Sought is the one among 15 crystals that contain arsenic whose maximum zone-centre phonon frequency without LO shift equals 433 cm⁻¹ within 20 cm⁻¹. Each candidate is calculated in turn with PBE using VASP.

Known values of bulk modulus, from earlier calculations, are collected in the table below for all candidates.

<table>
<tr><th>candidate</th><th>bulk modulus (GPa)</th></tr>
<tr><td>Ga3In3SbAs5 (Pm)</td><td>51</td></tr>
<tr><td>Al4AsP3 (P-4m2)</td><td>79</td></tr>
<tr><td>B4AsPN2 (P3m1)</td><td>196</td></tr>
<tr><td>Al4As3P (I-42m)</td><td>71</td></tr>
<tr><td>AlIn4As5 (Cm)</td><td>53</td></tr>
<tr><td>Al2In3As4P (R3m)</td><td>57</td></tr>
<tr><td>GaIn2As2P (Imm2)</td><td>55</td></tr>
<tr><td>In4As3P (I-42m)</td><td>51</td></tr>
<tr><td>B4SbAs2P (P-42m)</td><td>127</td></tr>
<tr><td>AlBBiAs (P3m1)</td><td>67</td></tr>
<tr><td>AlTlAsP (Pmm2)</td><td>56</td></tr>
<tr><td>Fe2SbAsS2 (Pc)</td><td>128</td></tr>
<tr><td>Sr4As2O (I4/mmm)</td><td>47</td></tr>
<tr><td>Ca3AsN (Pm-3m)</td><td>61</td></tr>
<tr><td>Al2SbAs (P-4m2)</td><td>57</td></tr>
</table>

Among crystals that contain arsenic, a higher bulk modulus has mostly gone with a higher maximum zone-centre phonon frequency without LO shift in earlier results, and the search uses this as a guide. Starting with Al4As3P, the calculation gives 393 cm⁻¹. Too low. Moving to a higher bulk modulus, the next choice is Al4AsP3 (79 GPa), which yields 451 cm⁻¹. Since the result falls within the tolerance of the target, this crystal is the answer and the search ends.